Which of 12 crystals that contain cadmium has a band gap of 1.3 eV, within 0.1 eV, is settled here by calculating the candidates one after another with PBE+U in GPAW. Before these calculations, all structures were relaxed with PBE.

The mean atomic mass is already known for every candidate and is listed below.

| candidate | structure | mean atomic mass (u) |
|---|---|---|
| CdFeCoSb2P6O24 | R3 | 29.7 |
| Be3CdO4 | Amm2 | 25.4 |
| CdCuW2O8 | P2 | 56.0 |
| CaCdFe4O8 | R3m | 36.0 |
| Cd2As2O7 | C2/m | 44.2 |
| Cd3HgO4 | Pm-3m | 75.2 |
| MgCd5O6 | Cm | 56.9 |
| TiMnCd2O6 | P4/mmm | 42.4 |
| ZnCdO2 | P-6m2 | 52.4 |
| CdFe2Sb2P6O24 | R-3 | 29.6 |
| MgCd2SnO4 | Pmm2 | 54.0 |
| MnCd3O4 | P4/mmm | 57.0 |

As earlier results for crystals that contain cadmium show, those with a higher mean atomic mass tend to have a smaller band gap, which serves as a guide in choosing candidates.

1. A first calculation for MgCd2SnO4 yields 0.9 eV.
2. The result is too low, so the next candidate should have a lower mean atomic mass: ZnCdO2, at 52.4 u, which gives 0.0 eV.
3. The result for ZnCdO2 moved away from the target, against the rule of thumb, so mean atomic mass is not all that counts. The search continues. To bring the value up, the next candidate is CdFeCoSb2P6O24, whose mean atomic mass is lower at 29.7 u. The result is 1.3 eV.

With this result inside the tolerance, the search among crystals ends after three runs.